The question here is which of 9 films with (111) faces that contain chlorine has an ionisation energy of 6.529 eV, within 0.060 eV. The ionisation energy is calculated with PBEsol in Quantum ESPRESSO, for one candidate at a time.

The band gap of each candidate is already known from earlier calculations and is listed in the following table.

```
candidate      crystal structure                               film  band gap (eV)
Cs2GeCl6(111)              Fm-3m                             17.7 Å           2.24
Cs2SnCl6(111)              Fm-3m                             17.9 Å           2.70
Ge3Cl(111)                     –  10 Å, H-capped, Cl at the surface           0.24
CaClF(111)                     –              8 Å, F at the surface           4.74
BaCl2(111)              fluorite                             16.7 Å           5.45
CaBrCl(111)                    –             8 Å, Br at the surface           4.88
Sr3Cl2F4(111)                  –            10 Å, Cl at the surface           5.38
Ge4Cl(111)                     –  13 Å, H-capped, Cl at the surface           0.19
Si3Cl(111)                     –   9 Å, H-capped, Cl at the surface           0.81
```

Earlier results for films with (111) faces that contain chlorine show that those with a larger band gap mostly have a higher ionisation energy as well, and this guides the choice among the candidates. We begin with CaBrCl(111), for which the calculation gives 7.403 eV. Being too high, this points towards a smaller band gap. The candidate Cs2SnCl6(111), with a band gap of 2.70 eV, gives 6.831 eV. The value is above the target, and the next candidate is therefore Cs2GeCl6(111), whose band gap of 2.24 eV is smaller. Its result is 6.540 eV. With this value inside the tolerance, the crystal in question has been found.